Finding the right pressure for a chosen lattice parameter c in HfFe2 (P6_3/mmc)

For HfFe2 (P6_3/mmc), the aim is a lattice parameter c of 7.82 Å, within 0.01 Å. The question is what pressure gets there, and CHGNet 0.3.0 calculations in the chgnet package answer it. The search is confined to 0, 5, 10 and 15 GPa, as these are the only settings at which runs can be made.

A first calculation is made at 0 GPa. It returns 8.07 Å.

It is well established that pressure usually shortens the lattice parameters. Given that the current value is too high, 5 GPa is the natural next choice, and it yields 8.00 Å.

Drawing a straight line through the last two results points to roughly 17.9 GPa. The closest setting on offer, 15 GPa, yields 7.82 Å.

With that, the target of 7.82 Å is met within the tolerance after three runs.